On the choice of biaxial strain in the (001) plane for a specified minimum direct gap in BaTiO3 (cubic perovskite)

This section determines, by calculation with PBEsol+U in VASP, the biaxial strain in the (001) plane that gives BaTiO3 (cubic perovskite) a minimum direct gap of 2.078 eV to within 0.007 eV. At settings other than 0, +1, +2 and +3 %, no runs could be done.

The search begins at 0 %, where the result is 2.216 eV. The value from the first run is too high, and that run used the extreme setting. Accordingly, the search continues on the one remaining side with +1 %, which gives 2.168 eV. A straight line fitted through the two latest points meets the target near +2.9 %. The closest setting available, +3 %, yields 2.079 eV. Since this value satisfies the tolerance, the search terminates after three runs.